For ScH2 (fluorite), we search for the biaxial strain in the (001) plane that brings the maximum zone-centre phonon frequency without LO shift to 1240 cm⁻¹ within 1 cm⁻¹. Each run is an r2SCAN calculation in GPAW. We can run the calculation at 0, +1, +2 and +3 %, and at no other setting.

The first run, at +2 %, gives 1229 cm⁻¹.

This is too low, and one run does not tell us which way to go, so a second run is made at 0 %. It gives 1244 cm⁻¹.

Following a straight line through the last two runs leads to roughly +0.5 %. The closest available setting, +1 %, yields 1237 cm⁻¹.

This search finds no suitable setting. The results for 0 % and +1 % lie on opposite sides of 1240 cm⁻¹, and neither is within the tolerance. The nearer is +1 %, at 1237 cm⁻¹. If the result changes linearly between them, the target corresponds to about +0.6 %.